Calculations with r2SCAN in VASP 6.6.1 were used to find which of 12 crystals of the CsCl type has a net spin moment per atom of 0.84 μB, within 0.10 μB. We calculated one candidate at a time. Structural relaxation was carried out earlier with a separate method, PBEsol.

Earlier calculations provide the density of states near the Fermi level for every candidate. These values are given in the following table.

| candidate | DOS within 0.2 eV of the Fermi level (states/eV per atom) |
|---|---|
| CoRu | 1.26 |
| MnNi | 0.55 |
| GdCu | 0.78 |
| GdZn | 0.63 |
| FeRh | 0.77 |
| CoNi | 1.15 |
| TmZn | 3.57 |
| CoCu | 0.83 |
| CoPd | 0.76 |
| CoRh | 0.65 |
| AlFe | 1.02 |
| MnCo | 0.74 |

Earlier results for crystals of the CsCl type show that those with a higher density of states near the Fermi level mostly have a smaller net spin moment per atom. This trend guides the choice of candidates.

The first candidate was CoNi, with a net spin moment per atom of 1.28 μB. The value was too high. The next candidate, CoRu, has a higher density of states near the Fermi level of 1.26 states/eV per atom, and it gave 1.71 μB. For CoRu, the result went in the wrong direction. The density of states near the Fermi level alone therefore does not settle the outcome. Since the value was above the target, we chose a crystal with a higher density of states near the Fermi level. The choice was TmZn, at 3.57 states/eV per atom, which gave 0.79 μB. It is therefore the crystal that was looked for. The search required three runs.